The question is at which thickness of a film with (10-10) faces the mean nearest-neighbour distance of MgAl2AgAu2 (P-3m1) reaches 2.6473 Å, within 0.0030 Å. This is answered by calculations with r2SCAN in VASP. The available settings are limited to 3.9, 7.8, 11.6 and 15.5 Å.

At 7.8 Å, a value of 2.6109 Å is obtained. This is too low, and from one run the direction to go is not known, so a second run is made at 15.5 Å. It gives 2.6482 Å. With this, the tolerance is satisfied and the search was stopped.